The goal is a density of 4.290 g/cm³ for TiSi (Pnma), give or take 0.005 g/cm³. The question is what strain along [100] under uniaxial stress gets there. We use PET-MAD-S 1.6 calculations in UPET 0.3.1 to find out. Runs were possible at a fixed set of settings only. These were -1.5, 0, +1.5 and +3 %.

At 0 %, the calculation gives 4.254 g/cm³.

The current value is too low. Here the physics helps, since stretching a crystal usually lowers its density. The next setting is therefore −1.5 %. It gives 4.287 g/cm³. The target is reached, and the search ends after two runs.